Searching cadmium-doped crystals for a target substitution energy

The aim was to identify which of 11 cadmium-doped crystals had a substitution energy of 1.324 eV within 0.200 eV. Candidates were calculated one after the other with r2SCAN+rVV10 in the unnamed code. Earlier calculations had provided the change in volume per atom for every candidate, as summarised in the following table.

\begin{tabular}{lrrr}
\hline
candidate & crystal structure & defect & change in volume (\%) \\
\hline
CaSc2O4 & Cmcm & Cd-doped, cell of 42 atoms & -0.15 \\
AlAs & NiAs type & Cd-doped, cell of 48 atoms & 1.19 \\
LaYAl2O6 & R32 & Cd-doped, cell of 40 atoms & 4.19 \\
Li2O & Pnma & Cd-doped, cell of 48 atoms & 6.71 \\
GeSe & Pnma & Cd-doped, cell of 32 atoms & 0.21 \\
Pt2Bi2O7 & Fd-3m & Cd-doped, cell of 44 atoms & -1.39 \\
ZnAg2SiO4 & Pc & Cd-doped, cell of 32 atoms & 2.02 \\
Ga3InP4 & Amm2 & Cd-doped, cell of 32 atoms & -0.30 \\
ZnO & rock salt & Cd-doped, cell of 32 atoms & 2.25 \\
Zn3Hg2Se5 & R3m & Cd-doped, cell of 30 atoms & 1.56 \\
GaN & zinc blende & Cd-doped, cell of 32 atoms & 2.16 \\
\hline
\end{tabular}

The selection relied on a trend observed earlier for cadmium-doped crystals: where the change in volume per atom was larger, the substitution energy was mostly higher as well.

1. The calculation for Cd-doped Pt2Bi2O7, the first candidate, yielded -0.401 eV.
2. As the result was too low, Cd-doped GeSe followed, with a larger change in volume per atom of 0.21 %. It gave -0.321 eV.
3. The value lay below the target, and the search moved to a larger change in volume per atom. The candidate Cd-doped AlAs, with a change in volume per atom of 1.19 %, gave 1.194 eV.

This value fell within the tolerance, so the crystal was accepted and the search was concluded.